We determine the share of Ni replaced by Ru at which the volume per atom of NiSi2 (fluorite) reaches 14.82 Å³ within 0.10 Å³, using SevenNet-0 calculations in SevenNet. We considered exclusively the values 0, 50, 75 and 100 %.

The first run, at 100 %, gives 15.34 Å³. Here the first setting, taken from one end of the range, gave too high a result. Consequently, the search moves to 50 %, which gives 14.27 Å³. Next comes 75 %, the setting closest to the linear estimate of about 76 %. It gives 14.80 Å³. This value is within the tolerance, and the search stops here after three runs.